Sought: one of 13 crystals that contain sodium with a band gap of 1.38 eV, within 0.20 eV. Candidates are calculated one at a time with SCAN in GPAW 26.7.0. Geometries come from a prior relaxation with PBE. Each candidate is listed with its known mean atomic mass:

```
candidate     structure  mean atomic mass (u)
Na2Li2SeS3         P3m1                 29.38
NaCu4S2O2          P3m1                 41.48
NaMnO2             C2/m                 27.48
NaLi7O4           P-43m                 11.30
NaLiS2             P3m1                 23.51
NaNO2              Imm2                 17.25
NaCu4S3O           P3m1                 43.26
NaLi2TiCuSe4      P-42m                 51.57
NaAuBr3            C2/m                 91.93
Na2TaNbO6            C2                 41.58
Rb2Na2Se3S3          Cm                 55.00
Na2ZrWS4          P-6m2                 56.16
NaAlGe           P4/nmm                 40.87
```

Within crystals that contain sodium, earlier results show mean atomic mass and band gap mostly moving in opposite directions, a higher mean atomic mass with a smaller band gap. This guides the search. For NaCu4S2O2, the first candidate, the band gap is 0.00 eV. The value lies below the target, so NaLiS2 is chosen for its lower mean atomic mass, 23.51 u. It yields 1.50 eV. This is within the tolerance, and the search stops at this crystal after two runs.